Calculations with LDA (VWN)+SOC in FLEUR MaX-R8.1 are used to identify, among 8 crystals of space group I4/mmm, a crystal with a density of states near the Fermi level of 0.91 states/eV per atom, within 0.01 states/eV per atom. Candidates are taken one at a time. The crystal structures were relaxed beforehand with PBEsol, a different method from the one used for these values. For each candidate, the mean atomic mass is known in advance. The values are:

```
candidate,mean atomic mass (u)
In,114.82
Al2Mo,49.97
Al2Cu,39.17
AgAu2,167.27
Al3Ru2,56.62
Au2Sn,170.88
InAu2,169.59
Au2Pd,166.79
```

In selecting candidates, use was made of the observation that crystals of space group I4/mmm with a higher mean atomic mass mostly have a lower density of states near the Fermi level, according to earlier results. For the first candidate, In, the density of states near the Fermi level comes out as 0.47 states/eV per atom. This result is too low, so a crystal with a lower mean atomic mass is taken next: Al2Mo, with 49.97 u. It gives 0.90 states/eV per atom. Its value lies within the tolerance, and it is thus the crystal sought.